## Selection of sheets that contain aluminium by ionisation energy

Which of 9 sheets that contain aluminium has an ionisation energy of 6.28 eV, to within 0.04 eV? To answer this, the ionisation energy is calculated for individual candidates in turn, using HSE06@PBE in GPAW. All crystal structures had been relaxed with PBE before the present calculations were made.

Earlier calculations provide the band gap for each candidate. These values are given in the following table.

| candidate | band gap (eV) |
|---|---|
| Al2NCl | 3.436 |
| AlInCdSe4 | 1.205 |
| AlSb | 1.279 |
| AlP | 3.188 |
| AlBN2 | 4.595 |
| AlN | 4.048 |
| AlInCdTe4 | 0.848 |
| AlB3N4 | 5.129 |
| AlAs | 2.074 |

For sheets that contain aluminium, earlier results indicate that the ionisation energy is mostly higher where the band gap is larger. This trend is used to select the next candidate.

The initial candidate is AlInCdTe4, which gives 4.89 eV.

With the result too low, a candidate with a larger band gap is selected, namely AlB3N4 at 5.129 eV. It yields 6.42 eV.

The linear estimate based on the last two results corresponds to a band gap of approximately 4.737 eV. The next candidate is therefore AlBN2, with 4.595 eV, which gives 6.29 eV.

AlBN2 meets the target with 6.29 eV, after three runs.